## Screening of crystals that contain gallium for a specified band gap

Among 10 crystals that contain gallium, the crystal with a band gap of 1.41 eV, within 0.06 eV, was searched for by calculating candidates individually with r2SCAN in VASP.

The mean nearest-neighbour distance of each candidate, as obtained in earlier calculations, appears in the table below.

| candidate | mean nearest-neighbour distance (Å) |
|---|---|
| YGaIn4N6 (P3) | 2.09 |
| Al2Ga4As3P3 (P3m1) | 2.40 |
| Sc3GaN4 (Pm) | 2.07 |
| VGaO4 (P2/c) | 1.81 |
| GaRu3 (Cu3Au type) | 2.69 |
| GaIn3Te4 (Cmcm) | 2.85 |
| GaRu (Pnma) | 2.52 |
| AlGa3InSb4As (Cm) | 2.60 |
| GaIn2Sb3 (P-3m1) | 2.96 |
| Al2GaIn3Sb6 (P-4m2) | 2.72 |

In previous work on crystals that contain gallium, crystals with a larger mean nearest-neighbour distance were found for the most part to have a smaller band gap. This observation informed the order in which candidates were examined.

We began with YGaIn4N6, for which the band gap was calculated to be 1.04 eV. To raise the value, a candidate with a smaller mean nearest-neighbour distance was selected. VGaO4, with 1.81 Å, gave 1.80 eV. A linear estimate based on the two latest results puts the target near a mean nearest-neighbour distance of 1.95 Å. The nearest remaining candidate is Sc3GaN4, with 2.07 Å, which yielded 1.52 eV. The search was therefore concluded without a match. The results, taken together with the guiding rule, place the mean nearest-neighbour distance of the sought crystal between 2.07 Å and 2.09 Å, whereas no remaining candidate lies in that interval. Of the crystals examined, Sc3GaN4 came nearest, with 1.52 eV.